Crystals that contain zirconium screened by maximum zone-centre phonon frequency without LO shift

The question was which of 14 crystals that contain zirconium had a maximum zone-centre phonon frequency without LO shift of 791 cm⁻¹, within 20 cm⁻¹. It was answered by HSE06 calculations in the unnamed plane-wave code, one candidate after another. Each candidate's mean atomic mass was known beforehand, as listed here.

```
candidate    structure  mean atomic mass (u)
ScZrN2            R-3m                  41.0
Zr2SiGeO8        I-4m2                  34.3
ZrC          rock salt                  51.6
ZrO2          P4_2/mnm                  41.1
Zr2VC3           P-3m1                  44.9
ZrV2C             Cmcm                  51.3
Zr3Al3Cu2Rh      P-62m                  65.0
KSrZr2O6        P4/mmm                  40.5
Ba2ZrTaO6        Fm-3m                  64.3
Zr2N         CdI2 type                  65.5
Zr2N2O          I4/mmm                  45.3
Zr3C2            P-3m1                  59.5
ZrTa2SiC4         P3m1                  66.2
Zr3Al3NiCu2      P-62m                  60.0
```

Candidates were chosen using a trend seen in earlier results for crystals that contain zirconium, where a higher mean atomic mass mostly came with a lower maximum zone-centre phonon frequency without LO shift. The first calculation, for Zr2N, gave a maximum zone-centre phonon frequency without LO shift of 512 cm⁻¹. To raise the value, a lower mean atomic mass was needed. ZrV2C, with a mean atomic mass of 51.3 u, came next and gave 523 cm⁻¹. Since the value was too low, Zr2SiGeO8 was calculated next, as its mean atomic mass of 34.3 u was lower. The result was 982 cm⁻¹. From the last two results, a straight line pointed to a mean atomic mass of about 41.4 u. The remaining crystal closest to this was ZrO2, with 41.1 u. Its result was 787 cm⁻¹. The value was within the tolerance, so this crystal was taken as the result of the search.